Locating a crystal with a given minimum direct gap among crystals of space group P6_3mc

Among 8 crystals of space group P6_3mc, the one with a minimum direct gap of 0.60 eV, within 0.10 eV, is sought. The minimum direct gap is calculated for one candidate at a time, with r2SCAN+rVV10 in VASP. The crystal structures were relaxed beforehand with PBEsol. This is a different method. The mean atomic mass of each candidate is available beforehand. It is shown here.

| candidate | mean atomic mass (u) |
|---|---|
| Al2GaN3 | 28 |
| KZnSb | 75 |
| ZnS | 49 |
| KMgSb | 62 |
| AlGa2N3 | 35 |
| KBeSb | 57 |
| KCdSb | 91 |
| SiC | 20 |

For crystals of space group P6_3mc, earlier results indicate that a higher mean atomic mass mostly goes with a smaller minimum direct gap. The candidates are chosen with this in mind.

A first calculation is made for KMgSb. It gives 0.94 eV. The result is too high. A higher mean atomic mass is therefore sought. KZnSb is chosen (75 u), and it gives 0.62 eV. This is the crystal that was looked for, and the search ends.